Finding the pressure at which HgCdSe2 (P-4m2) reaches the wanted change in volume per atom

The question here is at which pressure the change in volume per atom of HgCdSe2 (P-4m2) reaches -1.93 %, within 0.20 %. I answered it with Stillinger-Weber calculations in LAMMPS 22 Jul 2025. I should say that runs are possible at 1, 2, 3 and 4 GPa and at nothing in between.

Starting at 3 GPa, the result was -5.13 %.

That is too low, and from one run alone it isn't clear which way to go, so the second run was at 1 GPa. It gave -1.83 %.

With -1.83 % at 1 GPa, the target is met. In all, this took two runs.

Interpolating between the runs, exactly -1.93 % would be reached at about 1.06 GPa.